For LiNbO3 (C2/m), the question is which biaxial strain in the (001) plane brings the minimum direct gap to 3.609 eV within 0.008 eV. Calculations with WC in SIESTA were used to find out. The geometries come from an earlier relaxation with PBE. Because the available runs cover just -1, 0, +1 and +2 %, the question can only be answered to the resolution of these settings.

Starting at -1 % gives a value of 3.690 eV. The first run used the setting at one end of the available range, and the value it gave was too high. This meant that only the settings on one side of it were left to try, so the next run used +1 %, which gave 3.604 eV. Since this is within the tolerance, the search stopped at this point, having taken two runs. If the runs are interpolated, a value of exactly 3.609 eV would occur at roughly +0.88 %.